**Which biaxial strain in the (0001) plane sets the minimum direct gap of In2SeS (P-6m2) to a given value**

For In2SeS (P-6m2), I searched for the biaxial strain in the (0001) plane that gives a minimum direct gap of 0.70 eV within 0.03 eV, using PBE+D3(BJ) in CP2K 2026.2. The setting can only take the values -1.5, -0.75, 0, +0.75 and +1.5 %.

First run, at 0 %: 0.43 eV. Too low. With a single point the direction is unknown, so a second run at +1.5 %: 0.18 eV.

The last two runs, joined by a straight line, reach the target at roughly −1.62 %. At −1.5 %, the nearest possible setting, the result is 0.69 eV. That is within the tolerance of the target, so the search stops here after three runs.